**Finding the biaxial strain in the (0001) plane that gives HfSe2 (CdI2 type) a chosen strain normal to the plane**

The question is which biaxial strain in the (0001) plane brings the strain normal to the plane of HfSe2 (CdI2 type) to 3.8 %, within 0.3 %. Calculations with CHGNet 0.3.0+D3(BJ) in the chgnet package answer it. The available settings are -3, -1.5, +1.5 and +3 %. No others can be run.

Run one is at +1.5 %. It gives -1.2 %.

The value so far is too low. It is known that a crystal that is stretched in a plane usually gets thinner across it. This points to -1.5 %. The run there gave 1.6 %.

Fitting a straight line to the last two points puts the target at about -3.9 %. The run at -3 %, the nearest option, gives 3.7 %.

This is within the tolerance. The search ends.